Screening crystals that contain iridium for a target formation energy

I was looking for one among 9 crystals that contain iridium with a formation energy of −0.19 eV/atom, to within 0.04 eV/atom. Each candidate was calculated in turn in MACE 0.3.16 using MACE-MPA-0. For each candidate, the mean nearest-neighbour distance from earlier calculations is shown in the table.

```
candidate  structure  mean nearest-neighbour distance (Å)
In3Ir2         P-3m1                                2.738
IrRuO4        I4_1md                                1.979
TiAlIr          I4mm                                2.643
NbIr2Mo5       P-4m2                                2.558
NbIrSi          Pnma                                2.503
Ir3RuSe8         R-3                                2.495
IrO2        P4_2/mnm                                1.982
HfIrRu2O8       Pmmm                                2.012
NiIr            R-3m                                2.600
```

Among crystals that contain iridium, earlier results showed mean nearest-neighbour distance and formation energy mostly rising together: a larger mean nearest-neighbour distance usually meant a higher formation energy. This guided the choice. The search began with NiIr, for which I got 0.03 eV/atom. The result was above the target, so the next candidate needed a smaller mean nearest-neighbour distance. I chose Ir3RuSe8 (2.495 Å), which gave −0.36 eV/atom. From a linear estimate based on the last two results, the target corresponded to a mean nearest-neighbour distance of roughly 2.541 Å. The closest remaining candidate was NbIr2Mo5, at 2.558 Å, which gave −0.17 eV/atom. With this crystal inside the tolerance, the search was complete after three runs.